**How we set the volume per atom of Pt2SiGe (Pmc2_1) by changing the biaxial strain in the (001) plane**

The question was at which biaxial strain in the (001) plane the volume per atom of Pt2SiGe (Pmc2_1) would reach 15.70 Å³, within 0.03 Å³, and we answered it with PBEsol calculations in VASP. Only the settings -2, -1, 0, +1 and +2 % are admissible for the calculations.

We started at 0 % and got 15.55 Å³.

Since stretching a crystal usually gives it more volume, and our value was too low, we went to +1 % next. It came out at 15.69 Å³. This was close enough to 15.70 Å³, so no further runs were needed.